Which of 10 crystals that contain lead has a minimum direct gap of 2.6 eV, within 0.1 eV? The minimum direct gap is calculated for one candidate at a time, with PBEsol in GPAW.

Each candidate has a known mean nearest-neighbour distance from earlier calculations. See the table.

```
candidate,structure,mean nearest-neighbour distance (Å)
HfPbO3,P4mm,2.14
Pb2Bi2O7,Fd-3m,2.22
MgPbAsP,I2_12_12_1,2.58
SnPb3Te4,Cmmm,3.18
PbBr2,Pnma,2.97
KBaNbPbO6,F-43m,2.18
SrHf2PbO6,I-42m,2.18
Cd5PbS6,P3m1,2.54
Sc2SnPbO6,R3,2.09
HfAl2PbO6,I-42m,2.00
```

For crystals that contain lead, those with a larger mean nearest-neighbour distance mostly have a smaller minimum direct gap. This guides the choice.

We begin with MgPbAsP and get 0.2 eV.

This is too low, so we need a smaller mean nearest-neighbour distance. HfAl2PbO6 has 2.00 Å. Its result is 3.2 eV.

Draw a straight line through the last two results. It meets the target at a mean nearest-neighbour distance of about 2.12 Å. So we try HfPbO3, whose mean nearest-neighbour distance is 2.14 Å. It gives 2.6 eV.

So this is the crystal we wanted. It meets 2.6 eV.